Strain along [010] under uniaxial stress as a control on the transverse strain of AlIn3AsP3 (Aem2)

Which strain along [010] under uniaxial stress gives AlIn3AsP3 (Aem2) a transverse strain of 0.146 %, within 0.030 %? We answer this with PBEsol calculations in GPAW 26.7.0. We restrict the search to -1, -0.5, +0.5 and +1 %, since these are the only settings at which a run is possible.

We start with +0.5 % and obtain −0.140 %.

The last value is too low, and a crystal that is stretched in one direction usually shrinks across it. So we step to −0.5 %, where the calculation returns 0.139 %.

That value lies close enough to the target, 0.146 %, and we stop after two runs.